Selecting a crystal from crystals that contain platinum by its maximum zone-centre phonon frequency without LO shift

Which of 14 crystals that contain platinum has a maximum zone-centre phonon frequency without LO shift of 277.55 cm⁻¹, within 6.00 cm⁻¹? To answer this, the maximum zone-centre phonon frequency without LO shift was calculated one candidate at a time using MACE-MPA-0 in MACE.

The table below lists the known mean atomic mass of all the candidates.

```
candidate           mean atomic mass (u)
Zr2NiPtSn2 (R3m)                   112.3
Hf3Ti3Al2Pt (Amm2)                 103.1
NiPtSe2 (P-3m1)                    102.9
MnNi2Pt (C2/m)                      91.9
Al2Co2CuPt (P-4m2)                  71.7
GaCuPtAs (P3m1)                    100.8
Ta2Co3PtRu2 (C2/m)                 117.0
FeCo2Pt3 (Pmmm)                    126.5
Fe3Ni2Pt (C2/m)                     80.0
CoPtRu6Si8 (Pm)                     67.8
Al2CuPt3 (P4/mmm)                  117.1
Ni2Pt2MoSi4 (P3m1)                  79.5
Pt3Sb2Se2 (I2_13)                  141.0
Ni5Pd2Pt (Cmmm)                     87.7
```

Earlier results for crystals that contain platinum show that those with a higher mean atomic mass mostly have a lower maximum zone-centre phonon frequency without LO shift, and this trend was used to guide the choice of candidates.

The search begins with Ni2Pt2MoSi4, for which the calculation gives 352.73 cm⁻¹. As this is too high, a crystal with a higher mean atomic mass was needed, so Hf3Ti3Al2Pt (mean atomic mass of 103.1 u) came next and gave 280.57 cm⁻¹. Since this result lies within the tolerance, this crystal is the one being looked for, and the search was complete after two runs.